Finding a target minimum optical phonon frequency among crystals of space group Pmm2 that contain tin

We search 10 crystals of space group Pmm2 that contain tin for a minimum optical phonon frequency of 66.5 cm⁻¹, within 3.0 cm⁻¹. Each candidate is calculated in turn with PET-OMat-S in UPET. Earlier calculations provide the bulk modulus for each candidate, as listed in the table.

| candidate | bulk modulus (GPa) |
|---|---|
| CoCuAgSn | 105.96 |
| Zn3Ag3Sn2 | 59.30 |
| ZrAl2Sn | 79.14 |
| Si3Sn4Pb | 43.79 |
| CuAg5Sn2 | 73.90 |
| V2GeSnH2 | 124.71 |
| Nb3V3GeSn | 147.23 |
| CoCuPdSn | 124.66 |
| Zn3Pt3Sn2 | 91.11 |
| NiCuSnBi | 80.33 |

Among crystals of space group Pmm2 that contain tin, earlier results link a higher bulk modulus to a higher minimum optical phonon frequency in most cases. This guides the search. For CuAg5Sn2, the first candidate, the minimum optical phonon frequency is 31.0 cm⁻¹. This is too low. So a crystal with a higher bulk modulus is next: CoCuAgSn, with a bulk modulus of 105.96 GPa. It gives 64.4 cm⁻¹. This is the crystal that was looked for. The search took two runs.